The goal is a minimum direct gap of 2.2 eV, to within 0.1 eV, among 9 crystals of space group Cm. Candidates are calculated one after another with PBE in VASP. Previous calculations provide the mean nearest-neighbour distance for each candidate, shown in the table.

| candidate | mean nearest-neighbour distance (Å) |
|---|---|
| Al2Ga2GeO8 | 1.844 |
| Li2CuTeS3I | 2.420 |
| Cd3TeSeS | 2.642 |
| AlGaSbP | 2.474 |
| SiO2 | 1.620 |
| ScAl3In4N8 | 2.001 |
| Ge3Sn2Te5 | 2.926 |
| La2LuYO6 | 2.267 |
| Cd6Se5S | 2.646 |

In earlier results for crystals of space group Cm, mean nearest-neighbour distances and minimum direct gaps mostly move in opposite directions: a larger mean nearest-neighbour distance, a smaller minimum direct gap. The selection follows this trend.

We start with SiO2 and obtain 5.5 eV.

The result is above the target. We move to a larger mean nearest-neighbour distance and take AlGaSbP (2.474 Å), which gives 0.5 eV.

The linear estimate is a mean nearest-neighbour distance of about 2.184 Å. Of the remaining candidates, La2LuYO6 comes closest with 2.267 Å, and it gives 4.1 eV.

A straight line through the last two results puts the target at a mean nearest-neighbour distance of about 2.376 Å. Nearest among the rest is Li2CuTeS3I (2.420 Å), which gives 1.3 eV.

The search stops here. To reach the target of 2.2 eV, the crystal should have a mean nearest-neighbour distance between 2.267 Å and 2.420 Å. No untried candidate lies in this window. The nearest value came from Li2CuTeS3I: 1.3 eV.